**Locating the biaxial strain in the (001) plane at which BaSrTi2O6 (Amm2) attains a prescribed electronic permittivity**

This section follows a search for the biaxial strain in the (001) plane that gives BaSrTi2O6 (Amm2) an electronic permittivity of 6.118, within 0.005, the electronic permittivity being calculated with PBEsol in VASP. Runs are possible at no settings other than 0, +1, +2 and +3 %, so the question can be answered only to within the spacing of this set.

We begin at 0 %, where the calculation gives 6.215. The search began at an end of the available settings, where the result proved too high. With every remaining option on the opposite side, the natural next step was +1 %, and it produced 6.198. The direction was right but the step too small, so the next run is made further on, at +2 %, and gives 6.165. A linear estimate from the last two results places the target at about +3.4 %, so the next run is made at +3 %, the closest setting available, and gives 6.118. The result falls within the tolerance of the target, and the search is complete after four runs.